Tuning the density of ThOs2Si2 (I4/mmm) through the strain along [001] under uniaxial stress

To see where the density of ThOs2Si2 (I4/mmm) comes to 12.56 g/cm³ within 0.01 g/cm³, I varied the strain along [001] under uniaxial stress and calculated each case with SevenNet-0 in SevenNet. Any run I do has to be at one of -1.5, 0, +1.5 and +3 %, as no other settings are possible.

My first run, at 0 %, gave 12.63 g/cm³. The last result was too high, and since stretching a crystal usually lowers its density, +3 % was the sensible next setting. That run gave 12.49 g/cm³. Following a straight line through the last two results, I expected the target near +1.5 %. So I tried +1.5 %, the nearest setting, and got 12.56 g/cm³. This meets the target of 12.56 g/cm³ within the tolerance, and I ended the search after three runs.